Using PBE in Quantum ESPRESSO 7.5, we seek the biaxial strain in the (010) plane for which the volume per atom of FeCo7 (Fmmm) comes to 10.847 Å³, allowing a tolerance of 0.010 Å³. Runs were possible at -3, -2, -1 and 0 % and at no other settings, which limits the question to these points.

A first calculation at 0 % gives 11.023 Å³.

The value so far was too high. Because stretching a crystal usually gives it more volume, the next run used -1 %, which gave 10.938 Å³.

Drawing a straight line through the last two results places the target near -2.1 %. The run at -2 %, the nearest possible setting, gives 10.846 Å³.

The search ends at -2 %, where the result of 10.846 Å³ meets the target of 10.847 Å³, after three runs.